To identify which of 9 crystals that contain sodium had an elastic constant C44 of 9.50 GPa within 0.80 GPa, the candidates were calculated individually with PW91 in SIESTA. The following table records the volume per atom of the candidates, taken from calculations made earlier.

```json
[
  {"candidate": "Na3LiI4", "structure": "P-43m", "volume per atom (Å³)": 42.928},
  {"candidate": "Cs2NaInF6", "structure": "Fm-3m", "volume per atom (Å³)": 18.428},
  {"candidate": "Na3LiBr4", "structure": "P-43m", "volume per atom (Å³)": 33.833},
  {"candidate": "Na3BrCl2", "structure": "P-6m2", "volume per atom (Å³)": 24.524},
  {"candidate": "NaBiTe2", "structure": "R-3m", "volume per atom (Å³)": 33.654},
  {"candidate": "Na3CuCl4", "structure": "P-43m", "volume per atom (Å³)": 26.743},
  {"candidate": "NaTiO3", "structure": "P4mm", "volume per atom (Å³)": 13.517},
  {"candidate": "Na3CuBr4", "structure": "P-43m", "volume per atom (Å³)": 31.553},
  {"candidate": "Na3CuI4", "structure": "P-43m", "volume per atom (Å³)": 39.405}
]
```

Earlier work on crystals that contain sodium had shown a general tendency for a larger volume per atom to accompany a lower elastic constant C44, and the search followed this tendency.

For Na3CuCl4, the first candidate, the calculated elastic constant C44 was 4.13 GPa. To raise the result, a candidate with a smaller volume per atom was selected, namely Cs2NaInF6 (18.428 Å³). It gave 21.75 GPa. By a linear estimate from the two latest results, the target corresponds to a volume per atom of about 24.209 Å³. The closest remaining candidate, Na3BrCl2 at 24.524 Å³, yielded 5.06 GPa. After three runs, the search was closed without a result. The rule that guided it, applied to the values already obtained, called for a volume per atom between 18.428 Å³ and 24.524 Å³. No candidate that remained untried fell within these bounds, and the nearest value found was 5.06 GPa, for Na3BrCl2.